**Search among crystals that contain lanthanum for a target elastic constant C33**

Target: an elastic constant C33 of 86 GPa, within 10 GPa. Candidates: 12 crystals that contain lanthanum. Method: PBEsol in the unnamed code, one candidate per run. Earlier calculations give the formation energy of each candidate:

| candidate | formation energy (eV/atom) |
|---|---|
| LaScO3 (P-6m2) | −3.251 |
| LaLu (WC type) | 0.085 |
| LaMgBN (P4/nmm) | −0.711 |
| LaYAl2O6 (P4/mmm) | −3.345 |
| LaScSn (I4/mmm) | −0.679 |
| NaLaSn2O6 (P4/mmm) | −2.151 |
| LaCuO2 (P6_3/mmc) | −2.316 |
| La2MgSiO6 (R-3) | −3.256 |
| LaGaRu (P4/nmm) | −0.513 |
| LaAg2 (P6/mmm) | −0.271 |
| LiLaSi (P6_3/mmc) | −0.523 |
| La2AlGaNi8 (P-6m2) | −0.411 |

The search is guided by earlier results for crystals that contain lanthanum, in which a higher formation energy mostly came with a lower elastic constant C33.

1. The first candidate is LaScO3. Its elastic constant C33 comes out as 343 GPa.
2. Since the value is above the target, the search moves to a higher formation energy. LiLaSi, at −0.523 eV/atom, yields 84 GPa.

LiLaSi meets the target of 86 GPa with 84 GPa, after two runs.